Among 10 films with (11-20) faces, the crystal with an ionisation energy of 4.5 eV, within 0.1 eV, was searched for by calculating candidates individually with PBE in VASP 6.6.1. Prior calculations have established the band gap of all the candidates, and we summarise them as follows.

```
candidate         crystal structure             film  band gap (eV)
MgZn4S5(11-20)                  R3m            7.8 Å            2.7
CdHgTeS(11-20)                 P3m1            8.9 Å            1.1
GaIn2SbP2(11-20)               P3m1            4.3 Å            1.6
Si2Sn(11-20)                   P3m1  8.3 Å, H-capped            1.2
Si3Sn(11-20)                    R3m  4.1 Å, H-capped            2.0
InAlSb2(11-20)                  R3m            4.5 Å            1.2
PdTeSe(11-20)                  P3m1            4.0 Å            0.4
Zn4CdTeS4(11-20)                R3m            8.0 Å            1.7
CaTiTeO2(11-20)                P3m1            3.7 Å            1.6
In5SbAsP3(11-20)                R3m            8.7 Å            0.9
```

For films with (11-20) faces, previous calculations indicate that those with a larger band gap mostly also have a higher ionisation energy, and the next candidate was chosen on this basis.

We began with Si2Sn(11-20), for which the ionisation energy was calculated to be 4.7 eV. With the result above the target, the search moved to In5SbAsP3(11-20), whose band gap is smaller at 0.9 eV, and obtained 5.0 eV. Against expectation, In5SbAsP3(11-20) took the value further from the target. The band gap therefore does not determine the outcome on its own, and the search proceeded. With the result above the target, the search moved to PdTeSe(11-20), whose band gap is smaller at 0.4 eV, and obtained 4.5 eV. This crystal thus satisfies the target of 4.5 eV and concludes the search.